The target is a band gap of 0.91 eV, with a tolerance of 0.05 eV. There are 12 crystals that contain indium to choose from. We calculate them one at a time, with LDA in Quantum ESPRESSO. All structures had been relaxed in advance. That relaxation used r2SCAN, a different method.

We already know the mean atomic mass of each candidate. They are shown in the table below.

```
candidate     structure  mean atomic mass (u)
InGaZnO4            R3m                    45
In4AsN3            Pmm2                    72
InCuAg            P-6m2                    95
AlIn4Sb3P2         Imm2                    91
YInCd2O5       P6_3/mmc                    57
AlIn5N6            P31m                    57
AlGaIn2As2N2         Pm                    63
Sc4InN5            R-3m                    36
In2CoAg3O6         C2/m                    59
Sc2AlIn2N5          R3m                    42
AlInAsN            P3m1                    58
GaInBN3            Imm2                    40
```

Earlier results for crystals that contain indium show a trend. Those with a higher mean atomic mass mostly have a smaller band gap. We use this to guide our choice.

1. We start with Sc2AlIn2N5. The calculation gives 1.65 eV.
2. This result is too high. So we pick a crystal with a higher mean atomic mass. We choose AlGaIn2As2N2, whose mean atomic mass is 63 u. It gives 0.00 eV.
3. This falls short of the target. Next we look for a lower mean atomic mass. We take InGaZnO4, whose mean atomic mass is 45 u. It yields 1.19 eV.
4. The value lies above the target. The next candidate should have a higher mean atomic mass. YInCd2O5 has 57 u, and it gives 0.93 eV.

YInCd2O5 meets the target. Its value is 0.93 eV. The search took four runs.